Goal of this workflow: a density of 5.977 g/cm³ (within 0.005 g/cm³) for HfTiO4 (Cm), reached by adjusting the strain along [010] under uniaxial stress. Each run is a PET-OMat-S calculation in UPET. You can choose from -2, -1, 0, +1 and +2 %. Other settings cannot be run.

Our first setting is 0 %, which gives 5.934 g/cm³. So far the value is too low, and stretching a crystal usually lowers its density. That points to −1 % as the next setting, and it gives 5.960 g/cm³. The last two results, joined by a straight line, point to about −1.7 %. Running at the nearest available setting, −2 %, gives 5.986 g/cm³. The closest result is 5.986 g/cm³, from −2 %, but it is still outside the tolerance. The target 5.977 g/cm³ lies between the results for the neighbouring settings −2 % and −1 %, and a linear estimate places it at about −1.7 %.

All runs are summarised in the following table, kept in the order in which they ran.

```
strain (%),density (g/cm³)
0,5.934
-1,5.960
-2,5.986
```